At which biaxial strain in the (010) plane does Al4Ga4PN7 (Cm) attain a mean nearest-neighbour distance of 1.9491 Å, within 0.0020 Å? PBEsol calculations in VASP 6.6.1 address this. Runs are available at -2.4, -1.2, 0, +1.2 and +2.4 % and at no intermediate values.

Initially, at 0 %, the value is 1.9275 Å. Physical reasoning sets the next step: stretching a crystal usually moves its atoms apart. As the value is too low, the search continues at +1.2 % and obtains 1.9389 Å. Next comes +2.4 %, the setting closest to the linear estimate of about +2.3 %. It gives 1.9499 Å. Since this matches the target of 1.9491 Å within the tolerance, no further runs are needed.

All runs described above are listed below in the order in which they were performed.

| strain (%) | mean nearest-neighbour distance (Å) |
|---|---|
| 0 | 1.9275 |
| 1.2 | 1.9389 |
| 2.4 | 1.9499 |